Finding the biaxial strain in the (100) plane that gives GaAl3N4 (I-42m) a chosen density

The question is which biaxial strain in the (100) plane brings the density of GaAl3N4 (I-42m) to 4.116 g/cm³, within 0.009 g/cm³. Calculations with SevenNet-0+D3(BJ) in SevenNet 0.13.0 answer it. Runs are possible only at -4.5, -3, -1.5 and 0 %.

First setting: 0 %. Result: 4.012 g/cm³.

So far the result is too low. Since stretching a crystal usually lowers its density, the next setting is -3 %. It gave 4.121 g/cm³.

The target is met at -3 %, with 4.121 g/cm³. In total, two runs were needed.

Between the runs, the value 4.116 g/cm³ would fall at roughly -2.86 %.